At which biaxial strain in the (0001) plane does the strain normal to the plane of TiSnS4 (P3m1) come to −1.24 %, within 0.10 %? This is answered by MACE-MPA-0+D3(BJ) calculations carried out in MACE. Calculations can be carried out only at -2, -1, +1 and +2 %.

At +1 %, a value of −0.57 % is obtained. It is known that a crystal that is stretched in a plane usually gets thinner across it. With the current value too high, +2 % was therefore chosen next, and −1.18 % was obtained. This is within the tolerance, and the search ends.